Target: a volume per atom of 12.31 Å³ for MgZn3O4 (Amm2), to within 0.03 Å³, by varying the biaxial strain in the (010) plane. Calculations were done with PBEsol in VASP 6.6.1. Only -3.6, -2.4, -1.2 and 0 % can be used as settings for the runs.

The run at -1.2 % comes out at 12.26 Å³.

Because stretching a crystal usually gives it more volume, a result that is too low calls for a move towards 0 %. That run gives 12.39 Å³.

12.31 Å³ falls between the results for -1.2 % and 0 %, two adjacent settings, but neither result is within the tolerance, so no setting qualifies. The best is -1.2 %, with 12.26 Å³. A straight line between them meets the target at roughly -0.7 %.